**Crystals of space group Cm that contain selenium screened for mean nearest-neighbour distance**

The question is which of 13 crystals of space group Cm that contain selenium has a mean nearest-neighbour distance of 2.87 Å, within 0.02 Å. I calculated the mean nearest-neighbour distance for one candidate at a time, with PET-OMAD-S in UPET 0.3.1. For all candidates, the mean atomic mass is known beforehand:

```
candidate,mean atomic mass (u)
Mg5CdTe3Se2S,67
Cd6TeSe3S2,92
LiAsSe2,60
CdPb4Te2Se3,143
Mg2TeSe,64
Ge3Sn2Te3Se2,100
Zn4TeSe3,78
Zn4SnTe4Se,97
Tl2Bi2TeSe3,149
ZnCd3Se3S,84
Zn2SeS,60
CdPbSe2,119
Mg6Cd2SeS7,42
```

The choice was guided by earlier results for crystals of space group Cm that contain selenium. In those, a higher mean atomic mass mostly came with a larger mean nearest-neighbour distance.

The search began with Tl2Bi2TeSe3. That gives 3.01 Å. That is too high. So the next candidate has a lower mean atomic mass: CdPbSe2, at 119 u. It gives 2.87 Å. So this is the crystal that meets 2.87 Å.